The goal is a maximum zone-centre phonon frequency without LO shift of 334.73 cm⁻¹, to within 8.00 cm⁻¹, among 13 crystals that contain sulfur. Candidates are calculated one after another with PBE+D3(BJ) in GPAW.

The candidates and their bulk moduli, as obtained in earlier calculations:

```
candidate,structure,bulk modulus (GPa)
In2SeS,P6_3mc,29.48
WMo3S8,P-6m2,62.99
ZrPtS4,P2/m,42.33
Hf2SeS3,P3m1,38.96
ZrSnS4,P-3m1,38.77
NbS2,CdI2 type,53.46
In4TeSe2S,P3m1,27.63
HfSnSe3S,P3m1,36.41
In2SeS,P-3m1,29.84
GaCuS2,P4/mmm,103.35
HfSnS4,P-3m1,38.22
MoS2,P6_3/mmc,62.62
GaS,R-3m,35.32
```

In earlier results for crystals that contain sulfur, bulk moduli and maximum zone-centre phonon frequencies without LO shift mostly rise together: a higher bulk modulus, a higher maximum zone-centre phonon frequency without LO shift. The selection follows this trend. The calculation for In4TeSe2S, the first candidate, yields 245.59 cm⁻¹. Since that is too low, NbS2, with a higher bulk modulus of 53.46 GPa, is next. Result: 405.84 cm⁻¹. From the last two results, a linear estimate puts the target near a bulk modulus of 42.00 GPa. The next candidate is therefore ZrPtS4, with 42.33 GPa. It gives 341.58 cm⁻¹. It meets the target 334.73 cm⁻¹, and the search ends with this crystal.